### Setting the share of Sn replaced by Pb to match a wanted Debye temperature for FeSn2 (I4/mcm)

At what share of Sn replaced by Pb does FeSn2 (I4/mcm) reach a Debye temperature of 173.29 K, to within 3.00 K? To find out, we run SevenNet-l3i5 calculations in SevenNet at several settings. You can choose from 25, 50, 75 and 100 %. Other settings cannot be run.

To begin, we calculate at 100 %. The result is 113.38 K.
With the first run at the end of the range already too low, every remaining candidate lies on one side. The workflow picks 50 % and obtains 162.60 K.
We keep going the same way, now to 25 %, since the last step did not reach the target. The result is 175.11 K.
That is close enough to 173.29 K, and the search ends after three runs.
For exactly 173.29 K, interpolation between the runs gives a setting of roughly 28.6 %.